I looked for the biaxial strain in the (0001) plane at which the mean nearest-neighbour distance of W4Se5S3 (P3m1) comes to 2.4832 Å, within 0.0010 Å, using PET-OMat-S+D3(BJ) in UPET 0.3.1. The setup allows runs at -2, -1, 0, +1 and +2 % and at no other settings.

The first setting is 0 %. The result is 2.4730 Å. The value so far is too low. Since stretching a crystal usually moves its atoms apart, the next run was +2 %, which gave 2.4860 Å.

The results at 0 % and +2 % bracket the target. At +1 %, between them, the value is 2.4793 Å. The search ends without a setting inside the tolerance. +1 % and +2 % are neighbours, and 2.4832 Å falls between their results, yet both miss it. +2 % comes closest with 2.4860 Å. Interpolating linearly between the two gives about +1.6 % for 2.4832 Å.